The density of ZnSe (wurtzite) is to be brought to 4.93 g/cm³, within 0.01 g/cm³, by varying the biaxial strain in the (10-10) plane. Each run is a PBE calculation in VASP. Runs are possible only at the following settings: -2.4, -1.2, 0, +1.2 and +2.4 %.

At +1.2 % the first run gives 5.00 g/cm³.

The result so far is too high. As stretching a crystal usually lowers its density, the search moves to +2.4 %, which yields 4.92 g/cm³.

The run at +2.4 % gives 4.92 g/cm³ and meets the target. In all, two runs were needed.

By interpolation, the setting for exactly 4.93 g/cm³ is about +2.25 %.